# A crystal with the wanted Young's modulus among crystals that contain tantalum

Task: among 12 crystals that contain tantalum, locate one whose Young's modulus lies within 20 GPa of 289 GPa. Each candidate gets its own PBEsol calculation in GPAW. For each candidate, the formation energy is already known from earlier calculations. The table collects these values.

```
candidate     structure  formation energy (eV/atom)
TaNbRu2          P4/mmm                     -0.2485
TaPbNO2          P4/mmm                     -1.5809
TaNb2C3           P-3m1                     -0.6615
Ta3MoC4            Pmmm                     -0.4802
TaTe4            P4/mcc                     -0.2730
TaAlCuPt          F-43m                     -0.4002
ZrTa3C4           Pm-3m                     -0.7520
TiTaMo             P3m1                     -0.0901
TiTaC               R3m                     -0.6232
TaCoSn     half-Heusler                     -0.3542
ScTaO4             Cmmm                     -3.1985
TiTaSi2            R-3m                     -0.3072
```

Within crystals that contain tantalum, earlier results show that a higher formation energy mostly means a lower Young's modulus. The search relies on this rule for these crystals only.

We start with TiTaMo and get 172 GPa.

The result lies below the target. Next is TiTaC, whose formation energy is lower (-0.6232 eV/atom), and it yields 127 GPa.

The result for TiTaC moves away from the target, against the rule of thumb. So the formation energy is not all that counts, and we continue. Since the value is too low, we try TaPbNO2, which has a lower formation energy (-1.5809 eV/atom). Result: 287 GPa.

The result meets the target of 289 GPa, so this crystal is the answer.